Out of 12 crystals of space group P-42m, I wanted one whose band gap came to 0.58 eV within 0.10 eV. I ran PBEsol calculations in Quantum ESPRESSO 7.5, one candidate after another.

The volume per atom of each candidate was already known from earlier calculations:

```
candidate     volume per atom (Å³)
ZnCdHg2Te4                  32.842
ZrHf2TiO8                   10.653
ScAlGa2N4                   11.837
AlGaB2P4                    15.562
ZrTi3O8                     10.017
CaCdCu4Sn2S8                21.197
In4As2PN                    23.771
Zn2CdSb2                    26.070
Si14GeSn                    20.922
Al4SbAs2P                   23.688
AlGa6InN8                   11.714
Mg3Sb2As2P2                 26.509
```

Earlier results for crystals of space group P-42m showed that those with a larger volume per atom mostly had a smaller band gap, so I used that to guide the choice.

First I calculated Mg3Sb2As2P2. Its band gap was 0.00 eV.

The result fell short, so the next pick was In4As2PN, which has a smaller volume per atom (23.771 Å³). That gave 0.00 eV.

That was too low, so I took a crystal with a smaller volume per atom next: Si14GeSn, with a volume per atom of 20.922 Å³. It gave 0.20 eV.

The last two points, on a straight line, pointed to a volume per atom of about 15.509 Å³. Among the remaining crystals, AlGaB2P4 with 15.562 Å³ was closest. It gave 0.60 eV.

That was within the tolerance of the target, so this crystal was the one I was looking for.